# Matching a target density of states near the Fermi level within a set of crystals of space group Fmm2

Among 8 crystals of space group Fmm2, one with a density of states near the Fermi level of 0.73 states/eV per atom ± 0.02 states/eV per atom is sought. Each candidate is calculated in turn, using PBEsol in SIESTA. Geometry relaxation was done separately, with PBE. The mean atomic mass of each candidate is already known:

```
candidate  mean atomic mass (u)
FeNi3B2                   42.26
Nb2WMo2                  112.31
CoNi3B2                   42.77
Fe2CoNiB2                 41.82
Fe3CoB2                   41.35
Mn3CoB2                   40.89
CoPd3B2                   66.64
W3Si5Ge                   84.95
```

Among crystals of space group Fmm2, a higher mean atomic mass mostly goes with a lower density of states near the Fermi level, according to earlier results. The search uses this.

First candidate: Fe2CoNiB2. Its density of states near the Fermi level is 0.95 states/eV per atom.

A candidate with a higher mean atomic mass should bring the value down. The next one is CoPd3B2, whose mean atomic mass is 66.64 u, and it gives 0.63 states/eV per atom.

That is too low. Next comes a crystal with a lower mean atomic mass: CoNi3B2, at 42.77 u. It gives 0.73 states/eV per atom.

With a target of 0.73 states/eV per atom, this crystal meets the criterion, and no further crystals are needed.